This search finds the biaxial strain in the (0001) plane for which the maximum zone-centre phonon frequency without LO shift of HfSe2 (CdI2 type) equals 226.8 cm⁻¹ within 1.0 cm⁻¹. Calculations: PBE+D3(BJ), VASP 6.6.1. The available settings are -3, -1.5, 0, +1.5 and +3 %. No other settings can be run.

Starting at 0 % yields 219.1 cm⁻¹. Below target. With only one run the direction is unclear, so we test +3 %, which gives 203.6 cm⁻¹. A linear estimate from the last two runs points to about -1.5 %. We run the nearest setting, -1.5 %, and get 226.4 cm⁻¹. That is close enough to 226.8 cm⁻¹. The search stops after three runs.

All runs described above are listed here in order.

| strain (%) | max. phonon at Γ, no LO shift (cm⁻¹) |
|---|---|
| 0 | 219.1 |
| 3 | 203.6 |
| -1.5 | 226.4 |